Finding a crystal with a set longitudinal speed of sound among crystals with the cubic perovskite structure

Runs with LAK in VASP are used to find a crystal with a longitudinal speed of sound of 6.1 km/s, within 0.2 km/s. There are 14 crystals with the cubic perovskite structure to choose from, and they are calculated one at a time.

The table shows the mean nearest-neighbour distance for each candidate. These values were obtained in earlier calculations.

```
candidate  mean nearest-neighbour distance (Å)
HfPbO3                                  2.2450
SrTiO3                                  2.1347
ZrGeO3                                  2.2472
KPbCl3                                  3.0836
LiSrH3                                  2.0667
SrPbO3                                  2.3155
SrHfS3                                  2.6986
SnPbO3                                  2.2188
BaSnO3                                  2.2557
KHgCl3                                  2.8853
ZrSnO3                                  2.2684
KTaO3                                   2.1726
PbZrO3                                  2.2701
SrZrO3                                  2.2607
```

For crystals with the cubic perovskite structure, earlier results link mean nearest-neighbour distance and longitudinal speed of sound. A higher value of one mostly comes with a lower value of the other. The choice of candidates follows this.

The search starts with BaSnO3. The result is 6.5 km/s. This is above the target. The next crystal is SrPbO3, whose mean nearest-neighbour distance of 2.3155 Å is larger. It gives 5.4 km/s. The result is too low. So the search turns to a smaller mean nearest-neighbour distance. The choice is SrZrO3, at 2.2607 Å. Its result is 7.5 km/s. The value is above the target. The next candidate should have a larger mean nearest-neighbour distance. PbZrO3 has 2.2701 Å, and it gives 5.9 km/s. The target of 6.1 km/s is reached within the tolerance. This crystal is the answer, found after four runs.